We want the band gap of TaSbO5 (Cmmm) to come to 0.692 eV, give or take 0.060 eV, and we look for the pressure that does this. Each run is a PBE calculation in GPAW 26.7.0. We can only run the calculation at the following settings: 0, 5, 10 and 20 GPa.

The first run, at 0 GPa, gives 0.195 eV. With the first run at one end of the range giving too low a value, the search can only continue toward the other end. The next step is 10 GPa, which yields 0.854 eV. The target lies between the results at 0 GPa and 10 GPa, so we try 5 GPa, which lies between them. It gives 0.578 eV. The target of 0.692 eV falls between the results for 5 GPa and 10 GPa, but both miss it by more than the tolerance. Of the two, 5 GPa is closer, giving 0.578 eV. Interpolating linearly between them, we would reach 0.692 eV at about 7.1 GPa.